Maximum zone-centre phonon frequency without LO shift among crystals that contain iodine

This section looks for a maximum zone-centre phonon frequency without LO shift of 834 cm⁻¹, to within 30 cm⁻¹, among 8 crystals that contain iodine. The maximum zone-centre phonon frequency without LO shift of each candidate is computed separately with PBEsol in VASP.

Each candidate's mean atomic mass is known beforehand and is given here.

\begin{tabular}{lr}
\hline
candidate & mean atomic mass (u) \\
\hline
KIO4 (I4\_1/a) & 38.33 \\
CsNaI2O8 (R-3m) & 44.81 \\
BaSrPI (R3m) & 95.71 \\
Mg2AsI (R3m) & 62.61 \\
MgZnAsI (P3m1) & 72.88 \\
BaPbPI (Pmm2) & 125.60 \\
TlBiI4 (Cmmm) & 153.49 \\
K2AgI3 (P-3m1) & 94.46 \\
\hline
\end{tabular}

The choice is guided by earlier results for crystals that contain iodine, in which a higher mean atomic mass mostly coincides with a lower maximum zone-centre phonon frequency without LO shift. We start with K2AgI3, which gives 146 cm⁻¹. The result falls short of the target. The next candidate therefore has a lower mean atomic mass: KIO4 (38.33 u), which gives 825 cm⁻¹. This crystal satisfies the tolerance and is the one looked for, and the search concludes after two runs.